The question is which biaxial strain in its plane brings the mean nearest-neighbour distance of Sb2Te2S (single layer) to 2.887 Å within 0.001 Å. I calculate this with PBEsol in GPAW. The available settings are -0.75, 0, +0.75 and +1.5 %, and I have no runs between them.

The first run, at 0 %, gives 2.880 Å. Because stretching a crystal usually moves its atoms apart and the current value is too low, the next setting to try is +1.5 %. It gives 2.894 Å. A linear estimate from the last two runs puts the target near +0.75 %, so I run at +0.75 %, the closest available setting. It gives 2.887 Å. This result is within the tolerance, which ends the search after three runs.